The pressure giving TaSe2 (P6_3/mmc) a density of 8.93 g/cm³ (within 0.03 g/cm³) is sought. Each run uses PBE+D3(BJ) in GPAW. Runs are available only at 0, 1, 2 and 4 GPa.

Run 1, at 0 GPa: 8.75 g/cm³. Value so far is too low. Since pressure raises the density, the next setting is 2 GPa, which gives 9.10 g/cm³. Estimate by straight line: 1.0 GPa. Next run at 1 GPa: 8.95 g/cm³. This is within the tolerance around the target of 8.93 g/cm³, so the search ends here after three runs.